Tuning the minimum direct gap of Li2S (antifluorite) by thickness of a film with (111) faces

The question is at which thickness of a film with (111) faces the minimum direct gap of Li2S (antifluorite) reaches 3.58 eV, within 0.01 eV. I answer it with LDA calculations in FLEUR. The geometries had been relaxed with PBEsol before I ran these calculations. I can run the calculations only at the following settings: 6.6, 9.9, 13.1 and 16.4 Å.

At 16.4 Å, the first calculation yields 3.62 eV.

The first run, at the extreme end of the available settings, gave a result that was too high, so only the settings on one side of it remain. I continue with 13.1 Å, which gives 3.61 eV.

Moving in the same direction, I run next at 9.9 Å and obtain 3.58 eV.

This is close enough to 3.58 eV, so no further run is needed.

The table below lists all runs described above, in the order in which I made them.

```
thickness (Å)  minimum direct gap (eV)
16.4                              3.62
13.1                              3.61
9.9                               3.58
```